# Screening crystals that contain oxygen for a target effective electron mass

Which of 11 crystals that contain oxygen has an effective electron mass of 2.31 mₑ, give or take 0.03 mₑ? To answer this, we calculate the effective electron mass of one candidate after another, using PW91 in SIESTA. The crystal structures used here had been relaxed beforehand with PBE.

Earlier calculations already give the minimum direct gap for each candidate, as listed in the following table.

| candidate | structure | minimum direct gap (eV) |
|---|---|---|
| Li2NbAsO6 | R3 | 2.77 |
| BaZnSeO | Pm | 1.08 |
| LuGaO3 | I4/mcm | 3.69 |
| Ge2N2O | Cmc2_1 | 2.62 |
| ZnSn2PbO6 | Cm | 2.00 |
| TaNbH2O6 | C2/c | 3.71 |
| LaLu2AlO6 | Amm2 | 3.59 |
| Hf3GeO8 | Pmmm | 1.22 |
| SrLa2SnO6 | R32 | 1.71 |
| CaZr2SnO6 | P4/mmm | 2.60 |
| SrAl2SnO6 | R32 | 0.65 |

Earlier results for crystals that contain oxygen show that those with a larger minimum direct gap mostly have a larger effective electron mass, and we use this to guide the choice of candidates.

We start with ZnSn2PbO6, whose effective electron mass comes out as 0.43 mₑ. Because the value is below the target, we look for a larger minimum direct gap and take TaNbH2O6 (3.71 eV). Its result is 2.32 mₑ. This is the crystal we wanted, found after two runs.